Which of 13 crystals of space group Amm2 has a Debye temperature of 640.8 K, within 20.0 K? Candidates are calculated one at a time with PBEsol in the unnamed code.

The table lists the mean nearest-neighbour distance for each candidate, taken from earlier calculations.

| candidate | mean nearest-neighbour distance (Å) |
|---|---|
| W2SiGe3 | 2.65 |
| Zr5HfAl2N2 | 2.37 |
| Ta5V3N8 | 2.13 |
| In4As3P | 2.59 |
| TiTaGe2 | 2.70 |
| TiW2CN2 | 2.15 |
| ScVPb2O6 | 1.95 |
| NbW2CN2 | 2.17 |
| Ta2VN3 | 2.15 |
| Th2Al5Pt | 2.78 |
| VW2CN2 | 2.13 |
| Ti3Nb3Si4 | 2.50 |
| TaW2CN2 | 2.18 |

Within crystals of space group Amm2, candidates with a larger mean nearest-neighbour distance have mostly shown a lower Debye temperature in earlier results, which directs the selection. Starting with Zr5HfAl2N2, the result is 470.8 K. Too low. A candidate with a smaller mean nearest-neighbour distance is next, Ta5V3N8 (2.13 Å), which gives 652.7 K. The search stops here, since this crystal matches 640.8 K.